Among 15 crystals that contain vanadium, the one with a quasiparticle mass enhancement of 2.30, within 0.05, was sought. The quasiparticle mass enhancement was calculated for one candidate at a time at the PBEsol+DMFT level with w2dynamics. The atomic positions and cell parameters had been optimized with r2SCAN before these calculations were performed. The calculations assume a paramagnet at 600 K. The maximum lasting d-shell moment of each candidate, as known from earlier calculations, is listed in the following table.

```
candidate            structure  max. lasting moment of a d shell (μB)
VCrB4                     Pmma                                    1.1
Ti2V2Si4As3P              I4mm                                    0.1
VW2N3                      R32                                    0.2
TiV3Mn8                  P-4m2                                    0.5
VZnCu2S4                   I-4                                    1.3
VPt2                      Immm                                    0.3
TaVSi2AsP                 P4mm                                    0.1
BaVO3         cubic perovskite                                    0.5
Ti2VC3                   P-3m1                                    0.1
V3Mo                      Cmcm                                    0.4
V3Al                     Pm-3n                                    0.5
TaV                     P4/nmm                                    0.4
VIr2W                     Imma                                    0.2
TiVCN                      R3m                                    0.2
Sr3Ca3V4O14               Cmmm                                    0.6
```

Candidates were selected with the help of earlier results for crystals that contain vanadium, which show that a larger maximum lasting d-shell moment mostly coincides with a larger quasiparticle mass enhancement.

1. The search was started with TiVCN, giving 1.25.
2. This result is too low, so a crystal with a larger maximum lasting d-shell moment was chosen next: VCrB4, whose maximum lasting d-shell moment is 1.1 μB. It gave 2.32.

This crystal is therefore the one that was sought, and the search was ended.